This search looks for the biaxial strain in the (001) plane that gives BaZr2PbO6 (Pmm2) a mean nearest-neighbour distance of 2.1657 Å, within 0.0020 Å. All runs use PBEsol in VASP. The choice is limited to -3, -2, -1 and 0 %. Runs at other settings are not possible.

First setting 0 %. The value comes out as 2.1797 Å. The value so far is too high. It is known that stretching a crystal usually moves its atoms apart. So the next setting is −1 %. It gives 2.1669 Å. The target was 2.1657 Å. This result is within the tolerance. No further runs are needed.